**Matching a required ionisation energy within films with (110) faces**

Goal: among 13 films with (110) faces, find one with an ionisation energy of 6.076 eV within 0.200 eV. The ionisation energy is computed with r2SCAN in VASP for one candidate after another.

I collected the mean nearest-neighbour distance of the candidates from earlier calculations in the following table.

| candidate | crystal structure | film | mean nearest-neighbour distance (Å) |
|---|---|---|---|
| ZnSiP2(110) | I-42d | 3.8 Å | 2.1896 |
| Si2GeC(110) | I-42d | 3.5 Å | 1.9200 |
| CuCl(110) | zinc blende | 9.4 Å | 2.2647 |
| CdSe(110) | zinc blende | 4.3 Å | 2.5797 |
| Na3Sb(110) | Fm-3m | 10.7 Å | 3.0969 |
| YScInN3(110) | I4mm | 9.4 Å | 2.2548 |
| LiF(110) | rock salt | 12.9 Å | 1.9409 |
| TaRhO4(110) | I4_1md | 9.5 Å | 1.9225 |
| Pb3TeSe2(110) | P2/m | 7.6 Å | 2.8790 |
| AlSb(110) | zinc blende | 8.7 Å | 2.6591 |
| HgSe(110) | zinc blende | 10.9 Å | 2.6317 |
| ZnF2(110) | rutile | 10.2 Å | 1.9838 |
| Cs2IBr(110) | P4/mmm | 9.3 Å | 3.7697 |

Earlier results for films with (110) faces show that those with a larger mean nearest-neighbour distance mostly have a lower ionisation energy. This relation guides the choice among the candidates.

The first candidate is Na3Sb(110), with an ionisation energy of 3.358 eV. The value lies below the target, which points to a smaller mean nearest-neighbour distance. The next candidate is ZnF2(110), with 1.9838 Å, and it yields 8.344 eV. From the last two runs, a straight line reaches the target at a mean nearest-neighbour distance of about 2.4901 Å. I took CdSe(110) (2.5797 Å), the nearest one left, and got 5.990 eV. This is the crystal I was looking for, so the search ends here.